Our question is simple to state: what pressure brings the density of WSeS (P-6m2) to 8.696 g/cm³, to within 0.030 g/cm³? Calculations with r2SCAN+rVV10+SOC in the unnamed plane-wave code will tell us. Runs are available at 0, 1.5, 3 and 4.5 GPa and at no other settings.

The first run, at 0 GPa, gives 8.437 g/cm³. Our current value is too low. Because pressure raises the density, the next run uses 1.5 GPa, and the result is 8.700 g/cm³. This is within the tolerance of the target, so the search ends here after two runs.